This section describes a search among 10 crystals that contain lead for a band gap of 2.609 eV (tolerance 0.070 eV). Candidates were calculated sequentially with PBE0@PBE in GPAW 26.7.0. Structural relaxation had been carried out with PBEsol before the present calculations.

Known values of mean atomic mass for the candidates are collected in the table below.

```
candidate           mean atomic mass (u)
ZrPb3O5 (I4/mcm)                    88.1
CsPbI3 (Amm2)                      144.2
SrSn2PbO6 (I-42m)                   62.8
Ga2PbO4 (Cc)                        58.7
BaSn2PbO6 (Pmm2)                    67.8
Mg7PbTe2Se6 (Amm2)                  69.1
Cd4Pb4SeS7 (Cm)                     98.9
ZrSnPb2O6 (P4mm)                    72.0
Cs2CdPbBr6 (Fm-3m)                 106.5
Pb3Te2Se (I4/mmm)                  159.3
```

For crystals that contain lead, earlier calculations indicate that the band gap is mostly smaller where the mean atomic mass is higher. This relation informed the order in which candidates were examined.

The calculation for Mg7PbTe2Se6, the first candidate, gives 3.096 eV.

Since the result is too high, a candidate with a higher mean atomic mass was selected, namely ZrPb3O5 (88.1 u), which gives 3.248 eV.

Contrary to the expected trend, ZrPb3O5 moves the result away from the target, so the mean atomic mass cannot be the sole guide. Being above the target, this result points to a higher mean atomic mass. Cd4Pb4SeS7, with 98.9 u, was therefore calculated next and gives 2.608 eV.

This is the crystal sought, identified after three runs.